# Screening films with (010) faces for a target density of states near the Fermi level

Among 11 films with (010) faces, we seek one whose density of states near the Fermi level equals 0.25 states/eV per atom within 0.03 states/eV per atom, evaluating the candidates one after another with r2SCAN in VASP 6.6.1.

Values of the mean nearest-neighbour distance from earlier calculations are available for all candidates and appear in the table that follows.

```
candidate         crystal structure    film  mean nearest-neighbour distance (Å)
TaW(010)                       Cmme   6.9 Å                                 2.74
Zr3Ru2MoSi3(010)               Amm2   5.9 Å                                 2.55
IrWO4(010)                     Cmmm  13.4 Å                                 1.96
TaNb3O8(010)                   Cmmm   3.5 Å                                 1.96
MoSiGe(010)                    Fdd2   8.8 Å                                 2.49
CoNiSiGe(010)                Pmc2_1   5.8 Å                                 2.24
TiCoSi4(010)                   Amm2   3.5 Å                                 2.34
ZrWSi2(010)                  Pmc2_1   5.0 Å                                 2.50
TiNbAl6(010)                   C2/m   9.5 Å                                 2.69
Ta2WMo2(010)                   Fmmm   9.1 Å                                 2.72
VWSi4(010)                     Cmmm   3.9 Å                                 2.46
```

For films with (010) faces, earlier results indicate that the density of states near the Fermi level is mostly higher where the mean nearest-neighbour distance is larger, and the search made use of this.

The search starts with TiCoSi4(010), for which the density of states near the Fermi level is 0.61 states/eV per atom. The value exceeds the target, so the next candidate has a smaller mean nearest-neighbour distance. This is IrWO4(010), with 1.96 Å, and it gives 0.26 states/eV per atom. Since this result lies within the tolerance, the crystal is the one sought, and no further candidates were needed.